**Controlling the band gap of GaCuSe2 (I-42d) through the share of Se replaced by S**

The aim was to find the share of Se replaced by S at which the band gap of GaCuSe2 (I-42d) reached 0.61 eV within 0.03 eV. This was determined from PBEsol calculations in the unnamed code. The grid of settings comprised 25, 50, 75 and 100 % only.

The search began at 50 %, where the value was 0.47 eV.
Since the value was below the target and one run gave no indication of direction, a second calculation was performed at 25 %, yielding 0.30 eV.
From the last two points, a linear estimate put the target at roughly 71 %. The closest setting, 75 %, was used next and gave 0.63 eV.
With this result inside the tolerance, the search ended.